Adjusting the biaxial strain in the (001) plane to obtain a target mean nearest-neighbour distance for LuVO4 (I4_1/amd)

To locate the biaxial strain in the (001) plane giving a mean nearest-neighbour distance of 1.824 Å (within 0.001 Å) for LuVO4 (I4_1/amd), a series of SevenNet-0+D3(BJ) calculations was run in SevenNet. The grid of settings comprised 0, +0.8, +1.6 and +2.4 % only.

At 0 %, the initial calculation yielded 1.816 Å.
The result was too low. It is known that stretching a crystal usually moves its atoms apart. The search therefore moved to +0.8 %, and this run gave 1.821 Å.
A linear estimate from the last two runs placed the target near +1.28 %, so the next run was made at +1.6 %, the closest available setting. It gave 1.826 Å.
The search ended without a suitable setting. The results for the neighbouring settings +0.8 % and +1.6 % bracketed the target of 1.824 Å, yet both lay outside the tolerance. Of the two, +1.6 % came closest, giving 1.826 Å, and a straight line between them reached the target at roughly +1.28 %.